Runs with HSE06 in PySCF were made to find the biaxial strain in the (001) plane at which InAlSb2 (I-42d) had a minimum direct gap of 0.802 eV, within 0.020 eV. The geometries had been relaxed with a different method, PBEsol, prior to these calculations. Only the settings 0, +1, +2 and +3 % were available for the runs.

A first calculation was made at 0 %. The result was 1.236 eV. A value that was too high came from the first run, which had used the setting at the end of the range. The search therefore continued with +2 % on the only side left, and this run gave 0.944 eV.

Following a straight line through the last two points, the target was expected at about +3.0 %. The next run, at +3 %, gave 0.801 eV. The result lay close enough to the target of 0.802 eV, so the search stopped here.